At which strain along [010] under uniaxial stress does the uniaxial stress of Si2GeO6 (C2) reach -0.39 GPa, within 0.07 GPa? Calculations with SevenNet-0 in SevenNet answer this. Calculations are available only at -1, -0.5, +0.5 and +1 %.

Starting at +1 %, the value is 0.66 GPa. The value so far is too high. Since more stretching needs more tensile stress, the next setting is -0.5 %, which gives -0.36 GPa. That is close enough to -0.39 GPa. The search needed two runs in all.